This section determines the biaxial strain in the (0001) plane at which NbFeS4 (P-6m2) attains a maximum atomic spin moment of 1.494 μB, within 0.010 μB, using PBE+D3(BJ) calculations carried out in GPAW. Calculations are available at -1.5, -0.75, 0, +0.75 and +1.5 % and at no other settings.

Starting at 0 % gives a value of 1.565 μB.

With only one value, and that one above the target, the direction of the next step is not yet known. A run at +1.5 % is therefore added, giving 1.650 μB.

A straight line through the last two runs reaches the target at about -1.25 %. The nearest available setting is -1.5 %, which gives 1.465 μB.

Drawing a straight line through the two latest points, one expects the target at roughly -1.03 %. At -0.75 %, the nearest setting available, the calculation gives 1.514 μB.

Although the results for the neighbouring settings -1.5 % and -0.75 % enclose the target of 1.494 μB, both remain outside the tolerance. The best of them is -0.75 %, which gives 1.514 μB. By linear interpolation the target would be reached at about -1.06 %.